Find the thickness of a film with (100) faces that brings the mean nearest-neighbour distance of Ag2HgSiTe4 (I-42m) to 2.560 Å within 0.002 Å. Calculations use PBEsol in the unnamed code. Only 6.3, 9.4, 12.6 and 15.7 Å may be used as settings for the runs.

A first calculation at 15.7 Å yields 2.604 Å. The first run, at the outermost setting, gave a value that is too high. With that, the search can only move in one direction. Next comes 9.4 Å, with a result of 2.594 Å. The step was in the correct direction yet fell short, so we move further, to 6.3 Å, and obtain 2.561 Å. That lies within the tolerance, and the search is complete after three runs.